A target Young's modulus among crystals of space group Pmm2

Which of 11 crystals of space group Pmm2 reaches a Young's modulus of 351 GPa, within 20 GPa? We answer by computing candidates in turn with PBEsol in Quantum ESPRESSO 7.5.

Known values of the mean nearest-neighbour distance, from earlier calculations, are listed for each candidate in the table.

| candidate | mean nearest-neighbour distance (Å) |
|---|---|
| WMoN2 | 2.1587 |
| Cd4Te3Se | 2.7293 |
| Al6Sb5P | 2.5647 |
| GaIn3As3N | 2.4128 |
| BPC2 | 1.7014 |
| Al4SbAsP2 | 2.4323 |
| CdHgTeSe | 2.7016 |
| Al2GaBN4 | 1.8049 |
| BAsC2 | 1.7512 |
| GaInAsP | 2.4469 |
| Zn4TeSe2S | 2.4040 |

In earlier results for crystals of space group Pmm2, a larger mean nearest-neighbour distance usually accompanies a lower Young's modulus. Candidates are chosen with this in mind.

We compute BAsC2 first and obtain 476 GPa.

The result is too high. We therefore pick a crystal with a larger mean nearest-neighbour distance: Al2GaBN4, at 1.8049 Å. It gives 338 GPa.

Al2GaBN4 gives 338 GPa. This satisfies the target of 351 GPa.